At which pressure does ZrTa2NbN4 (Cmmm) have a volume per atom of 10.969 Å³? A deviation of up to 0.010 Å³ is accepted. The search uses r2SCAN calculations run in VASP. The set of accessible settings is limited to 0, 1.5, 3 and 4.5 GPa.

A first run at 0 GPa gives 10.993 Å³. Status: the value is too high. Known relation: pressure lowers the volume per atom. Next setting: 3 GPa. Result: 10.892 Å³. One result is above the target and one below, at 0 GPa and 3 GPa. The next setting, 1.5 GPa, lies between them. It gives 10.941 Å³. Between 0 GPa and 1.5 GPa there is no further setting. Their results enclose the target of 10.969 Å³. Each result is outside the tolerance. The nearest is 0 GPa. It gives 10.993 Å³. The target would be reached at about 0.7 GPa on a straight line.

The table below lists all runs described above, in the order in which they were made.

```
pressure (GPa)	volume per atom (Å³)
0	10.993
3	10.892
1.5	10.941
```